**Strain along [010] under uniaxial stress as a means of setting the transverse strain of VPt (Pmma)**

Using VASP 6.6.1 and r2SCAN, a series of runs was performed on VPt (Pmma) to locate the strain along [010] under uniaxial stress at which its transverse strain equals 0.33 % within 0.03 %. Runs can be carried out at -1.6, -0.8, +0.8 and +1.6 % and at no other settings.

At +1.6 %, the initial calculation yields -0.35 %. So far the value is too low. It is known that a crystal that is stretched in one direction usually shrinks across it. The search therefore continues with +0.8 %, and the result is -0.17 %. A linear estimate from the last two results places the target near -1.42 %, so the next run is made at -1.6 %, yielding 0.35 %. This meets the target: at -1.6 % the value is 0.35 %.